# A target substitution energy among bromine-doped crystals

This search goes through 15 bromine-doped crystals to find one with a substitution energy of 0.43 eV, within 0.08 eV. Candidates are calculated one by one with PET-OMat-S, using UPET. Before choosing, we collect what is already known. Earlier calculations provide the distance to the site's neighbours for each candidate:

| candidate | crystal structure | defect | mean distance to neighbours (Å) |
|---|---|---|---|
| Mg2ZnCdS4 | R3m | Br-doped, cell of 32 atoms | 2.709 |
| Na3ClO | Pm-3m | Br-doped, cell of 40 atoms | 3.238 |
| Hf2S | Cmcm | Br-doped, −0.75% biaxial strain in the (11-20) plane, cell of 24 atoms | 2.719 |
| GeSnSb2Te5 | Cm | Br-doped, cell of 36 atoms | 3.155 |
| PdSe2 | Pa-3 | Br-doped, cell of 24 atoms | 2.803 |
| Cu2AgPS4 | Pmn2_1 | Br-doped, cell of 32 atoms | 2.656 |
| WSeS | – | Br-doped, sheet, cell of 36 atoms | 2.642 |
| Cd4Se3S | P-43m | Br-doped, cell of 32 atoms | 2.965 |
| AlMo4S8 | F-43m | Br-doped, cell of 26 atoms | 2.493 |
| NaCrS2 | R-3m | Br-doped, cell of 28 atoms | 2.696 |
| Bi2Sb2As2Te7Se2 | – | Br-doped, sheet, cell of 30 atoms | 3.214 |
| Mn2SeS | R-3m | Br-doped, cell of 28 atoms | 2.833 |
| W3Se5S | – | Br-doped, sheet, cell of 36 atoms | 2.625 |
| LiGaSe2 | Pna2_1 | Br-doped, cell of 32 atoms | 2.704 |
| Rb2TeS | P3 | Br-doped, cell of 36 atoms | 3.389 |

The choice is guided by earlier results for bromine-doped crystals. In these, the crystals with a larger distance to the site's neighbours mostly have a lower substitution energy.

Candidate 1 is Br-doped GeSnSb2Te5, with a calculated substitution energy of -0.88 eV.

To raise the result, we choose a smaller distance to the site's neighbours. The candidate Br-doped Mn2SeS (2.833 Å) gives 0.18 eV.

Linear estimate from the last two results: distance to the site's neighbours about 2.757 Å. The nearest remaining candidate, Br-doped Hf2S at 2.719 Å, gives 2.51 eV.

Linear estimate: a distance to the site's neighbours of about 2.821 Å. Nearest candidate left: Br-doped PdSe2, with 2.803 Å. Result: 0.39 eV.

This crystal meets the target of 0.43 eV within the tolerance. The search ends here, after four runs.